Which biaxial strain in the (001) plane gives KTiCuN2 (P-4m2) the effective hole mass we want?

For KTiCuN2 (P-4m2), which biaxial strain in the (001) plane gives an effective hole mass of 1.47 mₑ, within 0.01 mₑ? I find out by running LDA calculations in Quantum ESPRESSO. Keep in mind that the calculations cover just -0.5, 0, +0.5 and +1 %. Values in between were not computed.

I begin with +0.5 %, which yields 1.38 mₑ. This is too low, and one run does not tell me which way to go. So I make a second run at -0.5 %, which gives 1.47 mₑ. This is within the tolerance of the target, so I stop here after two runs.